Among 10 crystals that contain vanadium, we look for a mean nearest-neighbour distance of 2.0481 Å, within 0.0200 Å. Calculations with PBEsol in the unnamed plane-wave code handle one candidate at a time.

The following table lists the known mean atomic mass of each candidate:

| candidate | mean atomic mass (u) |
|---|---|
| Ta3VS10 (Pm) | 65 |
| V8Co3Ni (Pm-3m) | 54 |
| VSi2 (P6_222) | 36 |
| VW2 (I4/mmm) | 140 |
| Ta2V3CN4 (I4/mmm) | 58 |
| Hf2TiVSi4 (Pmm2) | 71 |
| MgVO2 (C2/m) | 27 |
| VIr3 (Cu3Au type) | 157 |
| VIrRuGe (P4mm) | 104 |
| V4Fe4BiSb3 (P-43m) | 83 |

The choice of candidates draws on a trend seen in crystals that contain vanadium. There, a higher mean atomic mass mostly goes with a larger mean nearest-neighbour distance.

First up is VIrRuGe, with a result of 2.5889 Å. This is above the target. A candidate with a lower mean atomic mass should help, and MgVO2 has one, at 27 u. Its result is 2.0615 Å. This crystal is the one the search was looking for.